## Maximum zone-centre phonon frequency without LO shift among crystals of three elements

The search looks among 10 crystals of three elements for one with a maximum zone-centre phonon frequency without LO shift of 222.9 cm⁻¹ ± 30.0 cm⁻¹. Candidates are calculated one by one with PBEsol in VASP.

Earlier calculations give the volume per atom of each candidate, listed below.

```
candidate             volume per atom (Å³)
VAlCo2 (Heusler)                      11.5
SiGe3O8 (Cmmm)                         9.0
Fe2Ni3Pt (P4/mmm)                     11.6
Al3Ga2P5 (I-4m2)                      20.3
Zn4TeSe3 (P-43m)                      23.8
CeTeO (half-Heusler)                  24.3
Ni2AsI (R3m)                          20.3
HfTiGe (P4/nmm)                       17.8
RbICl2 (R-3m)                         32.4
ScPO4 (I4_1/amd)                      10.5
```

Earlier results for crystals of three elements show that those with a larger volume per atom mostly have a lower maximum zone-centre phonon frequency without LO shift. This guides the choice of candidates. First, SiGe3O8 is calculated. Its maximum zone-centre phonon frequency without LO shift is 844.9 cm⁻¹. The result exceeds the target. Moving to a larger volume per atom, we take Zn4TeSe3 (23.8 Å³), which gives 205.2 cm⁻¹. The search therefore ends: this is the crystal sought.